Which of these 13 crystals that contain indium reaches a transverse speed of sound of 2.879 km/s, to within 0.060 km/s? To find out, we run PET-MAD-S 1.6 calculations in UPET 0.3.1, one crystal after another.

From earlier calculations, the mean nearest-neighbour distance of every candidate is already known:

```
candidate	structure	mean nearest-neighbour distance (Å)
In6PN5	P3m1	2.188
Al5InAs6	Pm	2.466
Ga2In4As3N3	Cm	2.222
Ga5In3C6	Pm	2.042
Al2InBi2As	Cm	2.606
Ga2In3As2P3	Cm	2.452
Sc2Al3InN6	C2/m	2.146
Ga2In3N5	Imm2	2.016
Zn2InN	Cmcm	2.238
Al2In4Sb5P	P3m1	2.674
AlInSbN	P3m1	2.155
ScIn5N6	P31m	2.139
InAuPdPt	Pmm2	2.826
```

The search draws on a trend seen in earlier results for crystals that contain indium: a larger mean nearest-neighbour distance mostly comes with a lower transverse speed of sound. The first candidate is Al2InBi2As, and its transverse speed of sound comes out at 2.087 km/s. Too low, so we pick a candidate with a smaller mean nearest-neighbour distance. Ga2In3As2P3 has 2.452 Å and gives 2.661 km/s. That is too low, so we move to a crystal with a smaller mean nearest-neighbour distance: Zn2InN, at 2.238 Å. It gives 1.771 km/s. For Zn2InN, the value went the wrong way despite the rule of thumb. The mean nearest-neighbour distance does not tell the whole story. We need to go up, so we try Ga5In3C6, whose mean nearest-neighbour distance of 2.042 Å is smaller. The calculation gives 2.978 km/s. We need to come down, so we try ScIn5N6, whose mean nearest-neighbour distance of 2.139 Å is larger. The calculation gives 2.893 km/s. The result lies within the tolerance, which makes this crystal the answer.